Selecting among crystals that contain gallium a crystal with a chosen Young's modulus

The task is to find, among 13 crystals that contain gallium, a crystal whose Young's modulus is 116 GPa, allowing a deviation of 8 GPa. We calculate the candidates one after another with PBE in the unnamed code.

For each candidate, the mean nearest-neighbour distance is known from earlier calculations and is shown below.

| candidate | mean nearest-neighbour distance (Å) |
|---|---|
| Ga2InB3P3N3 (P31m) | 1.801 |
| Al2Ga2InP5 (Imm2) | 2.406 |
| ScAlGa2N4 (Pm) | 1.948 |
| AlGa2SbAs2 (P3m1) | 2.517 |
| Al5GaN6 (P31m) | 1.907 |
| Al2Ga3SbAs4 (Imm2) | 2.513 |
| Sc3GaN4 (I4/mmm) | 2.218 |
| Al2Ga2Sb3As (Pm) | 2.592 |
| Ga4SbAsP2 (R3m) | 2.438 |
| Ga7Sb3As4 (R3) | 2.536 |
| Ga2In3N5 (R3m) | 2.048 |
| MnGa2FeF10 (C2/m) | 1.915 |
| GaAlN2 (Cm) | 1.919 |

To choose among the candidates, we can draw on earlier results for crystals that contain gallium. In these, crystals with a larger mean nearest-neighbour distance mostly have a lower Young's modulus. A first calculation is made for Ga2InB3P3N3. The result is 245 GPa. Since the value is too high, the next candidate should have a larger mean nearest-neighbour distance. We take Ga2In3N5 (2.048 Å) and find 162 GPa. A straight line through the last two results places the target at a mean nearest-neighbour distance of about 2.185 Å. Of the remaining candidates, Sc3GaN4 comes nearest, with 2.218 Å, and it gives 329 GPa. Contrary to the rule of thumb, Sc3GaN4 moves the result away from the target. We should keep in mind that other factors besides the mean nearest-neighbour distance play a part. We are above the target, so we look for a larger mean nearest-neighbour distance. The choice falls on Al2Ga2Sb3As, with 2.592 Å, which gives 77 GPa. From a straight line through the last two results we estimate a mean nearest-neighbour distance of about 2.534 Å. The best match among the remaining crystals is Ga7Sb3As4 (2.536 Å), for which we find 81 GPa. The result falls short of the target. Following the rule of thumb, we move to a smaller mean nearest-neighbour distance and calculate Al2Ga2InP5, whose mean nearest-neighbour distance is 2.406 Å. The result is 111 GPa. Since the value lies within the tolerance, this is the crystal we set out to find. In total the search required six runs.